This entry follows a search through 15 crystals of four elements for an effective electron mass of 0.618 mₑ, within 0.090 mₑ. Each candidate is calculated in turn with PBE, using the unnamed code. Earlier calculations have already provided the band gap for all candidates. They are:

```
candidate	structure	band gap (eV)
Ca2Zn3Te3Se2	R3m	0.59
ScGaInN3	C2/c	1.51
HfSi2SnO8	I-4m2	2.62
Cs2LiPb3I9	P-3m1	1.53
LiV2HO6	R3	2.20
AlGaCu2S4	I-4	1.09
GaAgAsCl	I2_12_12_1	0.41
Ba2NaTlI6	P4/mmm	2.40
Mg2ZnCdS4	Pm	2.19
KLaHf2O6	C2/m	3.81
Al3Ga2InAs6	P1	0.74
Sr4Zr3SnO12	P4/m	3.82
Cd6TeSe2S3	Cm	0.44
Ti4Co4SbAs3	P-43m	1.20
Sc3Zn2GaO8	R-3m	2.87
```

The choice is guided by earlier results for crystals of four elements, where the effective electron mass is mostly larger when the band gap is larger. The search begins with HfSi2SnO8, at 0.415 mₑ. The result is below the target, so the next candidate should have a larger band gap. Sc3Zn2GaO8, with 2.87 eV, comes out at 0.322 mₑ. Sc3Zn2GaO8 didn't behave as the rule of thumb suggests, and the result drifted from the target. Other factors besides the band gap matter here, and we keep going. Since that is too low, we pick KLaHf2O6, whose band gap is larger at 3.81 eV. Its result is 0.563 mₑ. This is the crystal the search was after, found after three runs.